At which biaxial strain in the (0001) plane does the band gap of Mg6Cd2Se3S5 (P3m1) reach 3.057 eV, within 0.003 eV? Calculations with PBE0@PBE in GPAW can answer this. A separate method, PBEsol, was used earlier to relax the crystal structures. Runs were possible at a fixed set of settings only. These were -1.5, 0, +1.5 and +3 %.

At 0 %, the calculation gives 3.020 eV.

The result is below the target. We need a second point to learn the direction. At +3 %, we get 3.056 eV.

That is within the tolerance, and the search ends.